### Share of Se replaced by S as a control parameter for the lattice parameter b of SbSeI (Pnma)

For SbSeI (Pnma), the share of Se replaced by S is sought at which the lattice parameter b comes to 4.1887 Å, with a tolerance of 0.0020 Å. The runs are PBE+D3 calculations performed in SIESTA. Runs can be performed at 0, 25, 50, 75 and 100 % and at no other settings.

A first calculation at 0 % gives 4.2064 Å. The search began at an extreme of the available settings. The value obtained there was too high, which leaves only settings on one side. Of these, 25 % is taken next and gives 4.1933 Å. The change was in the right direction but insufficient, so the next run is made further on, at 50 %. It yields 4.1809 Å. The available settings do not include one that reaches 4.1887 Å within the tolerance. The results for the neighbouring settings 25 % and 50 % lie on either side of it, with 25 % the closer at 4.1933 Å. Linear interpolation between these results gives about 34 %.

The runs described above are listed below in the order in which they were performed.

```
share replaced (%),b (Å)
0,4.2064
25,4.1933
50,4.1809
```